Calculations with PBEsol in Quantum ESPRESSO 7.5 are used to identify the biaxial strain in the (001) plane that brings the minimum optical phonon frequency of GeO2 (rutile) to 137 cm⁻¹, within 1 cm⁻¹. Calculations can be performed only at the following settings: -3.6, -2.4, -1.2 and 0 %.

The search begins at 0 %, where the result is 148 cm⁻¹. A result above the target at the outermost setting leaves only one direction open for the search. The calculation proceeds to -2.4 %, which gives 137 cm⁻¹. This value lies within the tolerance, and the search concludes.